### Selection among crystals of space group P3m1 of a crystal with a prescribed maximum zone-centre phonon frequency without LO shift

The aim is to identify, among 14 crystals of space group P3m1, one with a maximum zone-centre phonon frequency without LO shift of 432.35 cm⁻¹ within 10.00 cm⁻¹. The candidates are calculated one after the other with PBE+D3(BJ) in CP2K.

For all candidates the mean atomic mass is known in advance. The values are given in the following table.

```
candidate   mean atomic mass (u)
AlGaInAs3                     73
Al3As2P                       44
ZnHgPI                       106
In2TlP3                       88
LaInTe3                      127
GaAlAs2                       62
Al2GaSb2As                    74
GaAlN2                        31
HgPbSe2                      141
GaAlP2                        40
Ge2SeS3                       53
AlIn2Sb3                     104
Sn2SeS3                       69
CdZnS2                        60
```

Earlier results for crystals of space group P3m1 show that those with a higher mean atomic mass mostly have a lower maximum zone-centre phonon frequency without LO shift. This is used to guide the choice of candidates.

1. The first candidate is LaInTe3, for which a maximum zone-centre phonon frequency without LO shift of 186.54 cm⁻¹ is obtained.
2. Since the value falls short of the target, a candidate with a lower mean atomic mass is chosen, namely GaAlAs2 (62 u). The calculation yields 360.32 cm⁻¹.
3. If the last two results are joined by a straight line, the target corresponds to a mean atomic mass of about 35 u. Among the remaining crystals, GaAlN2, at 31 u, lies nearest. It yields 704.39 cm⁻¹.
4. A straight line through the last two results places the target at a mean atomic mass of about 56 u. Of the candidates left, Ge2SeS3 comes nearest, with 53 u, and it gives 388.49 cm⁻¹.
5. A linear estimate from the last two results puts the target at a mean atomic mass of about 50 u. The closest remaining candidate is Al3As2P (44 u), for which 435.01 cm⁻¹ is obtained.

This crystal meets the target of 432.35 cm⁻¹ within the tolerance and is thus the one that was sought. The search required five runs.